## KAlTeS (Pmm2): finding the right pressure for a target volume per atom

Take KAlTeS (Pmm2). Which pressure gives it a volume per atom of 31.533 Å³, to within 0.200 Å³? We'll find out by running PET-OMat-S in UPET. The choices are 0, 1.5, 3 and 4.5 GPa. Those are the only settings we can run.

Let's begin at 4.5 GPa. We get 29.095 Å³. Right now we are too low. Here is the physics: pressure lowers the volume per atom. That points to 3 GPa. The result is 30.154 Å³. The straight line through the last two results reaches the target near 1.0 GPa. So next is 1.5 GPa, the closest we have. That gives 31.401 Å³. That is inside the tolerance. We end the search after three runs.